# The minimum optical phonon frequency of GaAl3N4 (Pm-3m) as a function of biaxial strain in the (001) plane

This section determines the biaxial strain in the (001) plane at which GaAl3N4 (Pm-3m) attains a minimum optical phonon frequency of 226.03 cm⁻¹, within 1.00 cm⁻¹, using PBEsol calculations carried out in VASP. Calculations are available at 0, +0.75, +1.5 and +2.25 % and at no other settings.

Starting at +2.25 % gives a value of 197.32 cm⁻¹.

Too low a value from the first run, made at the end of the available range, leaves only one direction open. The next run therefore uses +1.5 % and gives 208.40 cm⁻¹.

A linear estimate from the last two results puts the target near +0.31 %. The closest setting that can be used is 0 %, where the result is 226.58 cm⁻¹.

The target of 226.03 cm⁻¹ is thereby met within the tolerance, after three runs in all.